We had 8 crystals of space group Pm that contain oxygen and wanted one with a density of 6.87 g/cm³, give or take 0.20 g/cm³. Each candidate took its own LDA calculation in GPAW, one after the other.

The table below gave the mean atomic mass of each candidate, known before the search started.

| candidate | mean atomic mass (u) |
|---|---|
| ZnBe2CdO4 | 32.48 |
| Hf2GeSnO8 | 56.36 |
| Na2H2SeO | 23.83 |
| Ta3VO10 | 53.84 |
| Na2TeH2O | 31.93 |
| TaNbO5 | 50.55 |
| BaCaHf2O6 | 63.04 |
| TaSbO5 | 54.67 |

Earlier work on crystals of space group Pm that contain oxygen had shown that a higher mean atomic mass mostly meant a higher density, so we chose accordingly.

We picked Na2H2SeO to start with, and it came out at 2.73 g/cm³. To bring the value up, the next pick had a higher mean atomic mass. It was TaNbO5, whose mean atomic mass was 50.55 u, and the result was 6.31 g/cm³. From the last two results, a straight line gave about 54.73 u as the mean atomic mass to aim for. Among the remaining crystals TaSbO5 was closest, at 54.67 u, and it gave 6.85 g/cm³. That matched the target of 6.87 g/cm³, and the search ended after three runs.